PBEsol calculations in SIESTA 5.4.2 are used to find the pressure that gives ZnS (zinc blende) a density of 4.24 g/cm³. A result within 0.01 g/cm³ counts as a match. The settings that can be computed are 0, 2, 4 and 6 GPa.

Starting at 0 GPa gives a value of 4.13 g/cm³. So far the result is too low. Since pressure raises the density, the search moves to 2 GPa. The value there is 4.24 g/cm³. This is within the tolerance of the target. The search ends.